The goal is to find the biaxial strain in the (100) plane at which the density of Sb4Te3S3 (C2/m) comes to 5.637 g/cm³, give or take 0.008 g/cm³. The tool for this is PBE+D3(BJ), run in CP2K 2026.2. The calculations could be run only at -1.5, -0.75, 0, +0.75 and +1.5 %.

A first run at +1.5 % returns 5.534 g/cm³.
A known effect guides the next step: stretching a crystal usually lowers its density. The value so far is too low. So the search moves to 0 %. That run gives 5.612 g/cm³.
By a linear estimate, the target lies near -0.48 %. The next run uses the closest setting, -0.75 %. It returns 5.653 g/cm³.
Here the search comes up empty. The target of 5.637 g/cm³ falls between the results of the neighbouring settings -0.75 % and 0 %. Neither one is close enough. -0.75 % comes nearest, with 5.653 g/cm³. Interpolating in a straight line suggests the target would be reached at about -0.46 %.